I search 11 films that contain tin for a surface energy of 0.39 J/m² ± 0.04 J/m², calculating one candidate after another with PBEsol in the unnamed plane-wave code. For each candidate, the mean nearest-neighbour distance is already known from earlier calculations:

```
candidate,crystal structure,film,mean nearest-neighbour distance (Å)
CoAgSn2(100),Pmn2_1,5.8 Å,2.509
Sn3Te2Se(10-10),P-3m1,7.6 Å,2.875
InAgSn(010),Amm2,3.5 Å,2.790
Sn4Pb(100),I-4m2,4.7 Å,2.972
Si2GeSnC2(100),Imm2,4.7 Å,2.002
ZnSnAsP(010),Cc,12.2 Å,2.410
GeSn2C(100),Pmn2_1,3.9 Å,2.217
YSn3(111),Cu3Au type,13.4 Å,3.138
HfSn2(0001),P6_222,10.1 Å,2.929
SrSnS3(010),Pnma,5.8 Å,2.523
GeSn4Te5(11-20),R-3m,8.8 Å,2.912
```

Among films that contain tin, a larger mean nearest-neighbour distance has mostly gone with a lower surface energy in earlier results. This guides which candidate I try next.

1. Starting with InAgSn(010), I obtain 0.60 J/m².
2. The result is above the target. Next is Sn4Pb(100), whose mean nearest-neighbour distance is larger at 2.972 Å. It gives 0.42 J/m².

It matches the target of 0.39 J/m², and I stop after two runs.